The question for ZnSnTeC (I2_12_12_1) is at which biaxial strain in the (001) plane its in-plane stress reaches -2.55 GPa, within 0.20 GPa. We answer it with PBE calculations in VASP 6.6.1. For this study, runs are limited to -2, -1, +1 and +2 %, with nothing in between.

At -1 %, the first result is -1.26 GPa. So far the result is too high. We know that more stretching needs more tensile stress, so that points to -2 % as the next setting. It gives -2.61 GPa. Good enough: it is inside the tolerance band around -2.55 GPa, so no further runs are needed.